Here we search for the biaxial strain in the (111) plane that gives CsPbCl3 (cubic perovskite) an in-plane stress of -0.155 GPa, within 0.040 GPa, using PBE in SIESTA 5.4.2. Only the settings -1.6, -0.8, +0.8 and +1.6 % are available for runs.

Start with -1.6 %: the result is -0.375 GPa.

So far the result is too low. We know that more stretching needs more tensile stress, so we move to -0.8 % and get -0.182 GPa.

This is within the tolerance, so the search stops here.